## How biaxial strain in the (10-10) plane controls the density of MoP (WC type)

We look for the biaxial strain in the (10-10) plane that gives MoP (WC type) a density of 7.63 g/cm³, to within 0.01 g/cm³. Each run is a PET-OMAD-S calculation in UPET 0.3.1. For this search, the available settings are -3, -2, -1 and 0 %. Values in between cannot be calculated.

Run one is at 0 %. It yields 7.49 g/cm³. Here the result is too low. It is known that stretching a crystal usually lowers its density. Following this, we try -1 %. It yields 7.56 g/cm³. By a straight line through the last two points, the target lies at about -2.0 %. The run at -2 %, the nearest setting, gives 7.63 g/cm³. It meets the tolerance. In total the search took three runs.

Below, the same runs are shown as a table, from first to last.

```
strain (%)  density (g/cm³)
0                      7.49
-1                     7.56
-2                     7.63
```